Calculations with PBE in the unnamed plane-wave code determine at which pressure the band gap of CdTe (zinc blende) reaches 0.51 eV within 0.04 eV. Computations were restricted to -2, -1, 0, 0.9, 2.1, 4.5, 9, 15, 22.5 and 30 GPa.

We start at 0.9 GPa, which gives 0.66 eV.

This exceeds the target, and a single point does not show which way to move. A run at 9 GPa gives 1.10 eV.

From a straight line through the last two results, the target lies at about -1.86 GPa. We run at -2 GPa, the nearest setting available, and obtain 0.39 eV.

A linear estimate from the last two runs puts the target at about -0.14 GPa. The nearest setting available is 0 GPa, which gives 0.59 eV.

A straight line through the last two runs reaches the target at about -0.80 GPa. The nearest available setting, -1 GPa, gives 0.50 eV.

The target of 0.51 eV is thus met within tolerance, after five runs.